### Finding the pressure that gives KYS2 (R-3m) the wanted density

At which pressure does KYS2 (R-3m) have a density of 3.40 g/cm³? We accept a deviation of 0.02 g/cm³. The calculations use PET-OMat-S+D3(BJ) in UPET. Pick the setting from this list: 0, 2, 4 and 6 GPa. Other values cannot be run.

The first run is at 0 GPa. It gives 3.17 g/cm³. The current value is too low. Because pressure raises the density, the next setting is 2 GPa. This run gives 3.30 g/cm³. A straight line through the last two runs reaches the target at about 3.5 GPa. The nearest available setting is 4 GPa. It gives 3.41 g/cm³. This is close enough to 3.40 g/cm³. We stop after three runs.

All runs are collected in the following table, in the order in which they were made.

| pressure (GPa) | density (g/cm³) |
|---|---|
| 0 | 3.17 |
| 2 | 3.30 |
| 4 | 3.41 |